### Tuning the band gap of NbTl6AsSe8 (P-43m) by biaxial strain in the (001) plane

The question is which biaxial strain in the (001) plane gives NbTl6AsSe8 (P-43m) a band gap of 0.58 eV, allowing a deviation of 0.02 eV. I answer it with GPAW 26.7.0 with local orbitals, at the PBE level. The available settings are limited to -3, -2, -1 and 0 %. No other settings can be run.

The first run, at 0 %, gives 0.81 eV. I began at an extreme setting, and the value came out too high. That leaves the settings on a single side, and of these I take -1 % next. The result is 0.70 eV. The linear estimate through the last two points is -2.1 %. Taking the nearest available setting, -2 %, I obtain 0.59 eV. The result falls inside the tolerance, and I stop the search at this point.

I list all runs described above in the order in which I made them.

```
strain (%)  band gap (eV)
0                    0.81
-1                   0.70
-2                   0.59
```